Among 13 crystals that contain oxygen, one with a bulk modulus of 135.9 GPa, within 4.0 GPa, is wanted. The calculations are done with MACE-MPA-0+D3(BJ) in MACE 0.3.16, candidate by candidate.

The volume per atom of each candidate is known from earlier calculations and is listed below.

| candidate | structure | volume per atom (Å³) |
|---|---|---|
| Cd2P2O7 | C2/m | 12.722 |
| YGaPbO4 | I4mm | 12.943 |
| CdGe2SnO7 | C2 | 13.134 |
| ScAlBi2O6 | P-6m2 | 13.711 |
| ScGaIn2O6 | R3 | 11.862 |
| TiO2 | P4_2/mnm | 10.477 |
| Zn2Al2CdO6 | R3m | 11.268 |
| Hf2AsBrO2 | P2_1 | 16.162 |
| Hf2SiGeO8 | P-1 | 10.402 |
| LaAl2GaO6 | R3 | 10.492 |
| Li2TaNbO6 | Pmm2 | 12.706 |
| Ba3Pb2O7 | I4/mmm | 17.231 |
| ZnSnO3 | P2/c | 11.371 |

For crystals that contain oxygen, a larger volume per atom has mostly gone together with a lower bulk modulus in earlier results, and this helps us decide which candidate to try.

We begin with Hf2AsBrO2. Its bulk modulus comes out as 127.1 GPa. Since the result is below the target, we look for a smaller volume per atom. ScAlBi2O6, at 13.711 Å³, gives 138.6 GPa. The search ends here, as this crystal matches what we were looking for.